**Finding the pressure that gives CdPbTe2 (P-6m2) a chosen lattice parameter a**

At what pressure does the lattice parameter a of CdPbTe2 (P-6m2) come to 4.512 Å, within 0.030 Å? Calculations with rev-vdW-DF2 in VASP answer this. The available settings are limited to 0, 1.5, 3 and 4.5 GPa.

Our first try is at 0 GPa, which gives 4.587 Å. Our current value is too high, and pressure usually shortens the lattice parameters. The search therefore moves to 1.5 GPa, which gives 4.500 Å. The result is close enough to the target, so we are done after two runs. An interpolation between the runs puts exactly 4.512 Å at about 1.29 GPa.